Finding the strain along [0001] under uniaxial stress at which SmCuSn (P6_3mc) reaches a target density

At what strain along [0001] under uniaxial stress does SmCuSn (P6_3mc) reach a density of 8.059 g/cm³, within 0.006 g/cm³? Calculations with SevenNet-l3i5 in SevenNet can answer that, as follows. Runs can be set up at 0, +1.2, +2.4 and +3.6 %, but not at any setting other than these.

The first run, at +3.6 %, gives 7.976 g/cm³. Here it helps to recall that stretching a crystal usually lowers its density. The value is currently too low, so the next run uses +2.4 % and gives 8.017 g/cm³.

Drawing a straight line through the last two points puts the target near +1.2 %. I used +1.2 %, the closest available setting, and got 8.060 g/cm³. That is within tolerance of the target, so the search stops here.